I looked for a longitudinal speed of sound of 8.07 km/s, within 0.07 km/s, among 10 crystals that contain zirconium. Each candidate was calculated in turn, using SevenNet-0 in SevenNet. The table lists the mean nearest-neighbour distance of every candidate. These values come from earlier calculations.

```
candidate      structure  mean nearest-neighbour distance (Å)
ThZr2O6            P-31m                                2.152
ZrHf4Al3           P-6m2                                3.041
ZrHfTiN3            I4mm                                2.195
ZrHf3WMoN6            R3                                2.224
ZrHfSi4             P2/c                                2.596
ZrNbO4             P-4m2                                2.063
Zr2HfWSi4             Pm                                2.583
ZrSi2C3             P3m1                                1.949
Ba4ZrTi2SnO12       Pmm2                                2.144
YSc3ZrHfO10           Cm                                2.080
```

I chose by mean nearest-neighbour distance. In earlier results for crystals that contain zirconium, crystals with a larger mean nearest-neighbour distance mostly have a lower longitudinal speed of sound.

The first run was for ZrHfTiN3. It gave a longitudinal speed of sound of 7.01 km/s. Too low. Next was ZrSi2C3, with a smaller mean nearest-neighbour distance of 1.949 Å. The result was 8.07 km/s. This one fits, so I stopped here.